Finding the biaxial strain in the (001) plane at which Al2SbAs (P-4m2) reaches a chosen in-plane stress

The task in this exercise is to find the biaxial strain in the (001) plane that brings the in-plane stress of Al2SbAs (P-4m2) to -1.013 GPa, to within 0.200 GPa, using PBEsol+SOC as implemented in VASP. Calculations are available only at the following settings: -2, -1, +1 and +2 %.

At +2 %, the first result is 1.713 GPa. The value so far is too high. Because more stretching needs more tensile stress, the next setting should lie on the side this indicates, so we try +1 %. It gives 0.885 GPa. The linear estimate from the last two runs is about -1.3 %. Taking the nearest setting, -1 %, we find -0.946 GPa. Since this result is within the tolerance of the target, no further run is needed.